We run Quantum ESPRESSO 7.5 with rev-vdW-DF2 at several values of the biaxial strain in the (0001) plane until the band gap of BN (P-6m2) lies within 0.020 eV of 4.050 eV. We restrict the calculations to the settings 0, +1.5, +3 and +4.5 %, since the setup admits no others.

Starting at 0 %, we find 4.287 eV. The value from the first run is too high. That run used an extreme setting, so the search moves to the one side left open and tries +1.5 %. The result is 4.203 eV. From a linear estimate through the last two points, the target lies at about +4.2 %. At the nearest setting, +4.5 %, we find 4.002 eV. Since the results at +1.5 % and +4.5 % bracket the target, we choose +3 %, which lies in between, and obtain 4.118 eV. The target of 4.050 eV lies between the results for the neighbouring settings +3 % and +4.5 %, but neither result falls within the tolerance. The closest is +4.5 % with 4.002 eV. A straight line between the two results reaches the target at about +3.9 %.